The target was a density of states near the Fermi level of 0.47 states/eV per atom, within 0.03 states/eV per atom, and the candidates were 14 crystals that contain cobalt. I calculated them one at a time with PBEsol in GPAW.

Earlier calculations had given the mean nearest-neighbour distance for every candidate, listed below.

```
candidate           mean nearest-neighbour distance (Å)
MnCo3Ni3Pt (P-4m2)                                 2.49
ZrTaCo4Si4 (C2/m)                                  2.33
CoNi2Mo (F-43m)                                    2.46
Hf2CoRu3Si4 (C222)                                 2.43
Co2SbP (P-6m2)                                     2.36
FeCo2Pd (P2_1/m)                                   2.47
Co2GeP (P-6m2)                                     2.30
CoNi3Ge4 (Pm)                                      2.32
Al6CoNi2 (I4/mmm)                                  2.43
CoRu2 (P-3m1)                                      2.53
TiAlCoNi (Pmmm)                                    2.49
VCo2Pb (Heusler)                                   2.61
CoAg (P4mm)                                        2.57
CoNi (R-3m)                                        2.45
```

Among crystals that contain cobalt, earlier results showed mean nearest-neighbour distance and density of states near the Fermi level mostly rising together: a larger mean nearest-neighbour distance usually meant a higher density of states near the Fermi level. This guided the choice. The first candidate was Al6CoNi2, and its density of states near the Fermi level came out as 0.54 states/eV per atom. Too high, so I moved to a smaller mean nearest-neighbour distance and tried Co2SbP, whose mean nearest-neighbour distance is 2.36 Å. The result was 0.65 states/eV per atom. The step to Co2SbP led away from the target, against expectation, so the mean nearest-neighbour distance did not tell the whole story. The search continued. Since the value was too high, I went for CoNi3Ge4, with a smaller mean nearest-neighbour distance of 2.32 Å. It came out at 0.33 states/eV per atom. Joining the last two results with a straight line gave about 2.34 Å for the mean nearest-neighbour distance needed. I picked ZrTaCo4Si4 (2.33 Å), the nearest one left, and got 0.48 states/eV per atom. The result was within the tolerance, so the search among the crystals ended here after four runs.